This section searches 10 point defects in crystals that contain scandium for one with a maximum gap near the Fermi level of 0.8 eV, within 0.1 eV, calculating one candidate at a time with PBEsol in GPAW 26.7.0.

Known values of change in volume per atom, from earlier calculations, are collected in the table below for all candidates.

\begin{tabular}{lrrr}
\hline
candidate & crystal structure & defect & change in volume (\%) \\
\hline
ScInN2 & R-3m & 25\% Ti, +1.6\% biaxial strain in the (0001) plane & -1.6 \\
ScInSe3 & P6\_3/mmc & 16.7\% Cl & -2.1 \\
NaScO2 & R-3m & Pb-doped, cell of 28 atoms & 3.6 \\
Cs2NaScCl6 & Fm-3m & La-doped, cell of 40 atoms & 4.3 \\
Sc2CdS4 & spinel & Cu-doped, cell of 28 atoms & -2.7 \\
ScAlCu2O4 & P2/m & 12.5\% Cd & 1.8 \\
KScO2 & R-3m & 14.3\% Hf & 0.5 \\
LuScTi2O7 & C2 & 25\% V & -0.7 \\
Sc2Ti2O7 & C2/m & 25\% Mg & -0.3 \\
BaSrScTaO6 & F-43m & Pb-doped, cell of 40 atoms & 3.2 \\
\hline
\end{tabular}

For point defects in crystals that contain scandium, earlier results point to a trend: a larger change in volume per atom mostly comes with a larger maximum gap near the Fermi level. The choice of candidates follows it.

Starting with La-doped Cs2NaScCl6, the calculation gives 4.0 eV. The next candidate, ScInN2 with 25% Ti, has a smaller change in volume per atom (-1.6 %), as the last result was too high. It gives 0.8 eV. The target of 0.8 eV is met within the tolerance by this crystal, and no further candidates are needed.